Dependence of the mean nearest-neighbour distance of ZrTiN2 (R-3m) on biaxial strain in the (0001) plane

For ZrTiN2 (R-3m), the biaxial strain in the (0001) plane is sought at which the mean nearest-neighbour distance comes to 2.219 Å, with a tolerance of 0.001 Å. The runs are PBE calculations performed in VASP. Calculations can be carried out only at -0.8, 0, +0.8 and +1.6 %.

The search begins at 0 %, where the value is 2.204 Å. The current value is too low. It is known that stretching a crystal usually moves its atoms apart. The search therefore moves to +0.8 %, which yields 2.211 Å.

The straight line through the two most recent results meets the target at roughly +1.71 %. At +1.6 %, the nearest setting that can be used, the calculation gives 2.219 Å. The target, 2.219 Å, is thus reached within the tolerance after three runs.